**On the share of In replaced by Al required for a given lattice parameter c of In4As3P (Pm)**

This problem asks for the share of In replaced by Al that brings the lattice parameter c of In4As3P (Pm) to 7.511 Å, within 0.030 Å. Each run is a MACE-MPA-0 calculation in MACE 0.3.16. The settings for which runs can be made are limited to 0, 25, 50, 75 and 100 %. Values between or beyond these cannot be calculated.

Starting at 100 %, the calculation gives 6.931 Å.

The first run, at the extreme setting, gave a value that was too low, which leaves only one direction open. The run at 75 % comes next and yields 7.057 Å.

The last step went in the right direction but not far enough, so the next run is made further on, at 50 %. It gives 7.220 Å.

The straight line through the two most recent results meets the target at roughly 5 %. At 0 %, the nearest setting available, the result is 7.499 Å.

This lies within the tolerance of the target value, and no further runs are needed.